The aim is to set the biaxial strain in the (001) plane so that Si5GeN8 (Pm) reaches a strain normal to the plane of -0.6 %, to within 0.1 %. Calculations with GFN1-xTB in tblite 0.8.0 are used for this. Bear in mind that the runs are limited to -1.5, -0.75, +0.75 and +1.5 %.

The first run is at -1.5 %. It gives 1.3 %. So far the value is too high. Since a crystal that is stretched in a plane usually gets thinner across it, the search moves to -0.75 %. The result is 0.6 %. A straight line through the last two runs reaches the target at about +0.54 %. The nearest setting available is +0.75 %. It gives -0.6 %. This meets the target of -0.6 %. We stop here.